The 11 candidates are crystals that contain niobium, and the aim is a density of 12.574 g/cm³ within 0.400 g/cm³. Calculations use PBEsol in VASP, one candidate per run. The mean atomic mass of each candidate is already known and is listed below.

| candidate | structure | mean atomic mass (u) |
|---|---|---|
| TaNbCN | P321 | 75.0 |
| Ti3NbO8 | Pmm2 | 30.4 |
| Zr2Hf2NbN5 | Cm | 70.2 |
| LaNbO4 | P-4m2 | 49.3 |
| KLiNbCl6 | F-43m | 39.1 |
| ZrHf2NbO8 | Pmm2 | 55.8 |
| Ta3NbN4 | C2/c | 86.5 |
| HfTi2NbO8 | Imm2 | 41.3 |
| NbMo2N3 | P-3m1 | 54.5 |
| NbV2WSi4 | Pmm2 | 61.4 |
| Hf2NbN3 | P-3m1 | 82.0 |

Among crystals that contain niobium, a higher mean atomic mass has mostly gone with a higher density in earlier results. The choice is guided by this. The search starts with HfTi2NbO8, for which a density of 6.112 g/cm³ is obtained. Below target, so the next candidate has a higher mean atomic mass: TaNbCN at 75.0 u, giving 10.735 g/cm³. To bring the result up, Ta3NbN4 is calculated next, with a higher mean atomic mass of 86.5 u. It gives 13.734 g/cm³. A straight line through the last two results puts the target at a mean atomic mass of about 82.1 u. Of those left, Hf2NbN3 comes nearest (82.0 u) and gives 12.324 g/cm³. The target of 12.574 g/cm³ is met by this crystal. The search is complete after four runs.